Adjusting the pressure to reach a set c-axis Drude plasma energy in PdTe2 (CdI2 type)

At which pressure does the c-axis Drude plasma energy of PdTe2 (CdI2 type) come to 5.63 eV, within 0.04 eV? This was determined from PBEsol calculations performed in the unnamed plane-wave code. Runs are available at 0, 1, 2 and 3 GPa and at no other settings.

We began at 0 GPa, which yielded 5.36 eV.

The result at the limiting setting was too low, which left a single direction open for the search. The value obtained with 2 GPa was 5.70 eV.

With the target bracketed by the runs at 0 GPa and 2 GPa, the next point was taken at 1 GPa, giving 5.52 eV.

No setting met the tolerance. The target of 5.63 eV lies between the results for 1 GPa and 2 GPa, which are neighbouring settings, but neither result is close enough. The nearer of the two is 2 GPa, with 5.70 eV, and linear interpolation between them places the target at about 1.6 GPa.

The runs set out above are listed again below, in the order in which they were completed.

```
pressure (GPa),c-axis Drude plasma energy (eV)
0,5.36
2,5.70
1,5.52
```